Our task is to find, among 11 crystals that contain magnesium, a crystal with a band gap of 3.726 eV, within 0.300 eV. Each candidate is calculated in turn with HSE06@PBE, using GPAW. All crystal structures had first been relaxed with PBEsol, and the calculations were then carried out on those structures. We already know the mean atomic mass of all the candidates, and it is given in the following table.

```
candidate,structure,mean atomic mass (u)
NaMgF3,Pnma,20.86
Mg2InTlI8,Cmmm,115.25
KMgF3,cubic perovskite,24.08
LiMgF3,cubic perovskite,17.65
Mg3Zn3W2N8,Pm,46.80
Ca2MgC3N6,C2/m,18.71
MgS2,Pa-3,29.48
Mg3HfSn2O9,P4/mmm,42.19
K2MgZnF6,Fm-3m,28.19
Mg5CdO6,C2/m,27.49
Mg2SiSnN4,Aem2,31.43
```

Our choice is guided by earlier results for crystals that contain magnesium, in which a higher mean atomic mass mostly went along with a smaller band gap.

For the first candidate, Mg3HfSn2O9, the band gap comes to 2.190 eV. Since the value is too low, the search turns to a lower mean atomic mass, choosing K2MgZnF6 (28.19 u). It gives 8.253 eV. If we draw a straight line through the last two results, the target falls at a mean atomic mass of roughly 38.64 u. The closest remaining candidate is Mg2SiSnN4, at 31.43 u, which yields 2.756 eV. To raise the result, a candidate with a lower mean atomic mass is selected: MgS2 (29.48 u), giving 3.525 eV. This crystal thus meets the target of 3.726 eV within the tolerance, and the search is complete after four runs.